This search covers 12 crystals of four elements. The target is a maximum zone-centre phonon frequency without LO shift of 277.25 cm⁻¹, within 20.00 cm⁻¹. PBEsol calculations in GPAW are run for one candidate at a time.

The candidates and their bulk moduli, known from earlier calculations, are shown in the table below.

```
candidate    structure  bulk modulus (GPa)
CaLi3GaTe4       P-43m                  33
HfTa2Si4Ge2       C222                 172
ZnAgPS4            I-4                  41
InCdBiTe           R3m                  38
K2TaSbO6         Fm-3m                 183
BeAg2SnS4        I-42m                  71
Ba2TaAlO6        Fm-3m                 175
Al4CoRh2Ru        P4mm                 214
RbSn2AsBr2       P-6m2                  31
Zn2HgSe2S        I-4m2                  64
In4GeBi2Te       I-42m                  39
Ga2Cu2TeS3          C2                  78
```

Earlier results indicate a rule for crystals of four elements. Those with a higher bulk modulus mostly show a higher maximum zone-centre phonon frequency without LO shift. The search relies on this rule.

First, Ga2Cu2TeS3 is calculated. The result is 342.45 cm⁻¹. The result exceeds the target. So we choose Zn2HgSe2S, whose bulk modulus is lower at 64 GPa. Its result is 280.49 cm⁻¹. This matches the target of 277.25 cm⁻¹ within the tolerance. It is the crystal that was sought.